## Which of the films with (110) faces meets the ionisation energy target

Target: an ionisation energy of 5.111 eV, within 0.050 eV, among 8 films with (110) faces. Calculations run one candidate at a time, with PBEsol+D3 in SIESTA. The crystal structures had been relaxed with PBEsol before these calculations. From earlier calculations, band gap for each candidate is as follows.

| candidate | crystal structure | film | band gap (eV) |
|---|---|---|---|
| NaLiAl2Se4(110) | C222_1 | 13.2 Å | 2.5 |
| GaN(110) | zinc blende | 11.1 Å | 1.6 |
| GaSb(110) | – | 9 Å, Sb at the surface | 0.6 |
| Ga2BiSb(110) | – | 9 Å, Bi at the surface | 0.4 |
| SiC(110) | zinc blende | 7.7 Å, H-capped | 1.9 |
| InAgS2(110) | I-42d | 4.1 Å | 2.2 |
| Ga2SbAs(110) | – | 9 Å, As at the surface | 0.7 |
| Ga2SbP(110) | – | 9 Å, P at the surface | 0.4 |

For films with (110) faces, earlier calculations found a higher ionisation energy mostly where the band gap is larger. The next candidate is picked on that basis.

The first candidate is GaSb(110). Its ionisation energy comes out as 4.437 eV.

Since the value is too low, SiC(110) is tried next for its larger band gap of 1.9 eV. It gives 5.135 eV.

Close enough to 5.111 eV, so this crystal is the one looked for.